Finding the strain along [010] under uniaxial stress that gives ZnWO4 (P2/c) a chosen density

Which strain along [010] under uniaxial stress gives ZnWO4 (P2/c) a density of 7.65 g/cm³, within 0.01 g/cm³? We find out by calculation with SevenNet-l3i5+D3(BJ) in SevenNet 0.13.0. Only the settings -1, 0, +1 and +2 % are open to us.

First run: at -1 %, the result is 7.68 g/cm³. So far the value is too high. We know that stretching a crystal usually lowers its density. The search therefore moves to 0 %. The result is 7.65 g/cm³. The target is reached at 0 %, with 7.65 g/cm³. This took two runs.